Finding a target minimum direct gap among crystals that contain rubidium

This search goes through 9 crystals that contain rubidium until one reaches a minimum direct gap of 2.1 eV within 0.2 eV. Calculations use PBE+D3(BJ) in SIESTA, one candidate at a time. Before these calculations, all structures had been relaxed with PBEsol.

The mean atomic mass is available for each candidate beforehand:

```
candidate	structure	mean atomic mass (u)
CsRbPb2I6	P4/mmm	139
Cs2RbInF6	Fm-3m	58
CsRbPb2Br6	P4/mmm	111
RbSeCF3	P2_1/c	39
CsRbPb2Cl6	P4/mmm	85
RbGeCl3	P2_1/m	53
Rb2CaSnIBr5	Pmmm	86
Rb2SrSnIBr5	Pmmm	90
RbCOF3	P2_1/c	28
```

For crystals that contain rubidium, earlier results link a higher mean atomic mass to a smaller minimum direct gap in most cases. This trend guides which candidate is tried next.

The first candidate is RbGeCl3, with a minimum direct gap of 3.6 eV. Since the value is too high, we choose CsRbPb2Cl6, whose mean atomic mass is higher at 85 u. The result is 2.0 eV. This crystal meets the target of 2.1 eV within tolerance, so the search stops.